# Locating a prescribed Young's modulus among crystals that contain zinc

Which of 11 crystals that contain zinc has a Young's modulus of 289.09 GPa, to within 7.00 GPa? To answer this, candidates are calculated one after another with rigid-ion Morse, using LAMMPS 22 Jul 2025.

The table below records the volume per atom of the candidates, taken from earlier calculations.

```
candidate          volume per atom (Å³)
Mg4Zn3NiO8 (P3m1)                11.870
MgZnAl4O8 (F-43m)                 9.356
MgZnGeO4 (Cm)                    11.972
Mg3ZnGe4O12 (C2)                 11.441
Mg2Zn3O5 (Imm2)                  11.839
TiZnNi3SiO8 (R3m)                10.037
ZnNi3O4 (R-3m)                    9.159
MgZn4O5 (R3m)                    11.743
MgSc4ZnO8 (F-43m)                11.925
Mg4ZnO5 (R-3m)                    9.431
SrZn2O3 (Immm)                   12.075
```

The choice among the candidates draws on earlier results for crystals that contain zinc, in which those with a larger volume per atom mostly have a lower Young's modulus.

The search started from TiZnNi3SiO8, for which the calculated Young's modulus is 224.58 GPa.

Because the result is too low, a candidate with a smaller volume per atom followed, namely ZnNi3O4 with 9.159 Å³. The calculated value is 288.61 GPa.

This crystal is therefore the one sought, and the search is concluded after two runs.